Crystals of three elements: selection by formation energy

Which of 13 crystals of three elements has a formation energy of −2.953 eV/atom, within 0.100 eV/atom? To answer this, the formation energy is calculated for one candidate at a time with SevenNet-0 in SevenNet.

Known from earlier calculations, the mean nearest-neighbour distance of the candidates is as follows.

| candidate | structure | mean nearest-neighbour distance (Å) |
|---|---|---|
| Li8ICl7 | Fm-3m | 2.5814 |
| HfSnO3 | cubic perovskite | 2.2436 |
| AlAgO2 | R-3m | 1.9881 |
| Sc7GaN8 | Pmm2 | 2.0836 |
| ZrTaSi4 | Amm2 | 2.5658 |
| K3NbO8 | I-42m | 1.8603 |
| CaCu2Se2 | P-3m1 | 2.5748 |
| Mg2Ni3B | R-3m | 2.3397 |
| Zn7HgTe8 | Pm | 2.6853 |
| Co2NiPt | Pmmm | 2.4697 |
| AlAsO4 | P3_121 | 1.7156 |
| SrTiO3 | I4/mcm | 2.1157 |
| HfSi3O8 | P-4m2 | 1.6498 |

Previous results show a trend within crystals of three elements: a larger mean nearest-neighbour distance mostly goes with a higher formation energy. The search uses this to choose. First in line is AlAsO4. Its calculated formation energy is −2.014 eV/atom. A smaller mean nearest-neighbour distance is needed after this high result, and HfSi3O8, at 1.6498 Å, is calculated next, giving −2.947 eV/atom. This crystal is therefore the one sought, and the search ends.